This search looks among 11 point defects in crystals that contain niobium for one whose change in volume per atom is -1.1 % within 0.2 %, calculating candidates one by one with r2SCAN in the unnamed code. The distance to the site's neighbours of each candidate is known from earlier calculations and is listed in the following table.

| candidate | crystal structure | defect | mean distance to neighbours (Å) |
|---|---|---|---|
| Ta2Nb4C3 | Cm | Mo-doped, cell of 27 atoms | 2.16 |
| LaNbO4 | I4_1/a | 25% Ce | 2.49 |
| Li2TaNbO6 | R3 | Zr-doped, cell of 40 atoms | 2.09 |
| NbN | NiAs type | 12.5% F | 2.32 |
| TaNb3Al12 | P2/m | Ga-doped, cell of 32 atoms | 2.82 |
| Ta2NbW5 | P2/m | 12.5% Hf | 2.83 |
| Ba2NbGaO6 | P4/mmm | F-doped, cell of 40 atoms | 2.23 |
| Nb3Te | Pm-3n | 25% Se | 2.90 |
| LiNbO3 | R3c | Gd-doped, cell of 40 atoms | 2.23 |
| Nb2C | CdI2 type | Zr-doped, cell of 27 atoms | 2.28 |
| NbIr3 | Cu3Au type | 8.33% Co | 2.72 |

Since earlier results for point defects in crystals that contain niobium show a larger distance to the site's neighbours mostly accompanying a smaller change in volume per atom, the search among them relied on this tendency. Starting with Nb3Te with 25% Se, the calculated change in volume per atom is -1.9 %. To raise the result, we choose a crystal with a smaller distance to the site's neighbours, NbIr3 with 8.33% Co at 2.72 Å, which gives -1.5 %. Following a linear estimate of about 2.54 Å for the distance to the site's neighbours, we choose LaNbO4 with 25% Ce, the closest remaining candidate at 2.49 Å, and obtain -0.6 %. After three runs, no untried candidate remains with a distance to the site's neighbours between 2.49 Å and 2.72 Å, which is the interval where the results and the guiding rule place the wanted crystal. Of the crystals computed, NbIr3 with 8.33% Co came closest, with -1.5 %.